This brief seeks the number of layers that brings the minimum direct gap of WS2 (R3m) to 1.92 eV within 0.01 eV, using PBE+D3(BJ) in the unnamed plane-wave code. No settings other than 1, 2, 3 and 4 layers are available for calculation.

A first run at 3 layers yields 1.76 eV.

This lies below the target, and one point gives no direction. A second run at 2 layers returns 1.84 eV.

The last step went the right way but not far enough, so the next run is at 1 layer. It gives 1.92 eV.

That meets the target of 1.92 eV within the tolerance, and the search stops after three runs.